# Setting the volume per atom of TiSn2Se2S4 (P-3m1) by varying the biaxial strain in the (0001) plane

At which biaxial strain in the (0001) plane does the volume per atom of TiSn2Se2S4 (P-3m1) come to 22.305 Å³, within 0.040 Å³? This question is answered here with PBE+D3(BJ) calculations in VASP 6.6.1. Only the settings -1.6, -0.8, 0, +0.8 and +1.6 % were available for the runs.

A first run was made at 0 % and gave 22.163 Å³. Physics gives a clear hint here: stretching a crystal usually gives it more volume. With the value too low, the next setting to try was +1.6 %, and it produced 22.598 Å³. From a linear estimate based on the last two runs, the target should be reached at about +0.52 %. Running at the nearest available setting, +0.8 %, gives 22.386 Å³. Neither 0 % nor +0.8 % meets the tolerance, although the target of 22.305 Å³ lies between their results and the two settings are neighbours. The closest result is 22.386 Å³, from +0.8 %. Drawing a straight line between both results gives about +0.51 % for the target.

The following table brings together each of these runs, listed in the order they were done.

```
strain (%),volume per atom (Å³)
0,22.163
1.6,22.598
0.8,22.386
```